The goal is a strain normal to the plane of -0.33 % for Sc2Ge2Se2S3 (P3m1), within 0.07 %. We vary the biaxial strain in the (0001) plane and calculate each setting with r2SCAN+rVV10 in the unnamed plane-wave code. We pick the answer from -1, -0.5, +0.5 and +1 %, because those are the only settings we can run.

We start at -1 % and get 0.70 %. The current value is too high. Physics tells us that a crystal that is stretched in a plane usually gets thinner across it. On that basis we pick -0.5 % next and get 0.34 %. A straight line through the last two runs reaches the target at about +0.43 %. The nearest available setting is +0.5 %, which gives -0.34 %. This meets the target of -0.33 % within the tolerance, which ends the search after three runs.